For NaCl (rock salt), we look for the isotropic strain that brings the pressure to -0.96 GPa, within 0.10 GPa. Each run uses PBEsol in the unnamed plane-wave code. The runs are limited to -2.5, -2, -1.5, -1, -0.5, +0.5, +1, +1.5, +2, +2.5 and +3 %, and nothing in between.

At +0.5 %, our first calculation gives -0.37 GPa. Right now we are too high. Here the physics helps: compressing the lattice raises the pressure. That points us to +2 %, which gives -1.33 GPa.

Fitting a straight line to the last two results, we land at roughly +1.42 %. The closest setting is +1.5 %, and there we get -1.03 GPa. We now hit -0.96 GPa within the tolerance, which finishes the search after three runs.

This table collects the runs described above, in the order we did them.

```
strain (%)  pressure (GPa)
0.5                  -0.37
2                    -1.33
1.5                  -1.03
```